This memo describes a search among 9 crystals of space group Immm that contain tungsten for one with a shear modulus of 76.0 GPa, within 4.0 GPa. Candidates are calculated one by one with PET-OMat-S in UPET. Values of the formation energy from earlier calculations are available for all candidates and are tabulated below.

| candidate | formation energy (eV/atom) |
|---|---|
| NbWSi2 | -0.043 |
| WB4 | -0.080 |
| Ta4WC5 | -0.452 |
| Ni2W3 | 0.145 |
| PdW2B2 | -0.175 |
| VW2Si6 | -0.369 |
| Fe2WB4 | -0.338 |
| TaW3Si8 | -0.342 |
| AgW3 | 0.555 |

Earlier results for crystals of space group Immm that contain tungsten show that those with a higher formation energy mostly have a lower shear modulus. This guides the choice of the next candidate.

Starting with TaW3Si8, the calculation yields a shear modulus of 151.6 GPa.

To lower the result, the next crystal has a higher formation energy: Ni2W3, at 0.145 eV/atom. Its calculation gives 73.9 GPa.

This is the crystal in question, and no further candidates are examined.